## Matching a chosen shear modulus within crystals that contain indium

Runs with PET-OMat-S in UPET are made on 13 crystals that contain indium, one candidate at a time, to find one with a shear modulus of 28.63 GPa to within 2.00 GPa. Values of mean nearest-neighbour distance already calculated for the candidates:

| candidate | mean nearest-neighbour distance (Å) |
|---|---|
| In4AsP3 (P-43m) | 2.5979 |
| Ga3InAsN3 (P3m1) | 2.0683 |
| Ga3InP4 (P3m1) | 2.4079 |
| Ba2TaInO6 (P4/mmm) | 2.2041 |
| AlGa3In2P6 (Cm) | 2.4090 |
| GaIn7Sb7N (Cm) | 2.6535 |
| AlIn4SbAs4 (P1) | 2.6050 |
| InAuPd2 (P4/mmm) | 2.8635 |
| GaIn5Sb6 (P3m1) | 2.8289 |
| LiIn2AgS4 (I-4) | 2.4873 |
| AlInB2N4 (Pm) | 1.6235 |
| YAl3Ga3InN8 (Pm) | 1.9559 |
| InMoO4 (Cmmm) | 2.0021 |

Among crystals that contain indium, a larger mean nearest-neighbour distance has mostly gone with a lower shear modulus in earlier results. The search uses this as a guide.

The first candidate is Ga3InP4, and its shear modulus comes out as 41.53 GPa. Too high. Moving to a larger mean nearest-neighbour distance, we try AlIn4SbAs4 (2.6050 Å), which gives 26.21 GPa. By a linear estimate the target sits at a mean nearest-neighbour distance of about 2.5739 Å, so the next candidate is In4AsP3, with 2.5979 Å, the nearest of those left. Result: 29.85 GPa. That matches the target of 28.63 GPa. Search closed after three runs.